# Selecting from crystals that contain magnesium by transverse speed of sound

Among 11 crystals that contain magnesium, a crystal with a transverse speed of sound of 1.60 km/s, within 0.06 km/s, was sought. Candidates were calculated one after another with r2SCAN in GPAW 26.7.0.

The mean atomic mass of each candidate was already known and is listed in the following table.

```
candidate              mean atomic mass (u)
Mg2Pd (antifluorite)                   51.7
MgCdHgSe3 (P3m1)                       95.7
Mg3P (Cu3Au type)                      26.0
MgZnSe2 (P-6m2)                        61.9
LiMgAs (half-Heusler)                  35.4
CaMgSe2 (P4/mmm)                       55.6
LiMgSn (half-Heusler)                  50.0
Li2Mg2BiAs (P-4m2)                     57.7
MgHg2S3 (P3m1)                         86.9
MgCdHgTe3 (P3m1)                      120.0
Mg3Sb (Cu3Au type)                     48.7
```

Earlier results for crystals that contain magnesium showed that those with a higher mean atomic mass mostly had a lower transverse speed of sound, and this guided the choice of candidates.

1. The search began with LiMgSn, which gave 1.98 km/s.
2. This was too high, so a crystal with a higher mean atomic mass was tried next: MgZnSe2, with a mean atomic mass of 61.9 u. It gave 2.11 km/s.
3. For MgZnSe2 the result went the wrong way, which showed that the mean atomic mass alone did not determine the outcome. The search was nevertheless continued. As the result lay above the target, MgHg2S3 was taken next for its higher mean atomic mass of 86.9 u, and it gave 1.67 km/s.
4. The last two results, joined by a straight line, pointed to a mean atomic mass of about 90.9 u. The nearest remaining candidate, MgCdHgSe3 with 95.7 u, gave 1.64 km/s.

This crystal therefore matched the target of 1.60 km/s, and the search was complete after four runs.